At which strain along [0001] under uniaxial stress does the volume per atom of Re (P6_3/mmc) reach 14.62 Å³, within 0.01 Å³? Calculations with PBEsol in Quantum ESPRESSO answer this. The available settings are 0, +1, +2 and +3 %, and no others can be run.

The first run, at 0 %, gives 14.55 Å³.

So far the result is too low. It is known that stretching a crystal usually gives it more volume. This points to +1 % as the next setting, which gives 14.62 Å³. This is within the tolerance. The search is complete.